For GaTe (single layer), the biaxial strain in its plane is to be found at which the film height comes to 5.026 Å ± 0.007 Å. Each setting is calculated with PBEsol in GPAW. We can perform runs at -2, -1, 0, +1 and +2 %, but at no other settings.

Starting at 0 %, the result is 4.989 Å. A second run at -1 % is needed, as the value is too low and one point alone cannot show which way to go. It yields 5.026 Å. With this the target of 5.026 Å is met within the tolerance, and the search is complete.